Our target is a formation energy of -2.3338 eV/atom, with a tolerance of 0.0600 eV/atom, somewhere among 13 crystals of 5 elements. We calculate the candidates one by one with MACE-MPA-0 in MACE 0.3.16. The following table gives the volume per atom for each candidate, as obtained in earlier calculations.

| candidate | volume per atom (Å³) |
|---|---|
| BaTaAlPbO6 (F-43m) | 12.8 |
| AlCdCuHgSe4 (I-4) | 26.1 |
| LaYScBiO6 (Pm) | 15.8 |
| HfTiSn2Pb4O12 (I4mm) | 14.0 |
| ZrSiGeSnO8 (P1) | 20.6 |
| KBaNbSnO6 (F-43m) | 14.0 |
| NaLaZrTiO6 (P2/m) | 12.9 |
| HfTiSnPbO6 (F-43m) | 13.3 |
| KLiTaNbO6 (R3) | 13.2 |
| KNaTaNbO6 (Pmmm) | 13.0 |
| BaNaCeBiO6 (F-43m) | 16.4 |
| Na12I2BrClO4 (I4/mmm) | 20.9 |
| ZrTiSnPb3O9 (Cm) | 14.5 |

To choose the next candidate, the workflow relies on earlier results for crystals of 5 elements: in these, a larger volume per atom mostly comes with a higher formation energy.

First up is NaLaZrTiO6, with a result of -3.1941 eV/atom.

Too low, so we choose a larger volume per atom. The next candidate is BaNaCeBiO6 (16.4 Å³), which gives -2.2991 eV/atom.

This is the crystal the search was looking for.